## Finding the biaxial strain in the (001) plane that gives Nb2O5 (Pbam) a target band gap

For Nb2O5 (Pbam) we ask which biaxial strain in the (001) plane gives a band gap of 2.398 eV within 0.007 eV. The answer comes from a series of PBE calculations carried out in the unnamed plane-wave code. Only -1.5, -0.75, 0, +0.75 and +1.5 % can be chosen as settings for a run.

We start at 0 % and obtain 2.487 eV. Since the result is too high and one run gives no direction, we add a run at +0.75 %. It gives 2.447 eV.

A straight line through the last two runs reaches the target at about +1.67 %. The nearest setting available is +1.5 %, and it gives 2.403 eV. Since this lies within the tolerance, we stop here.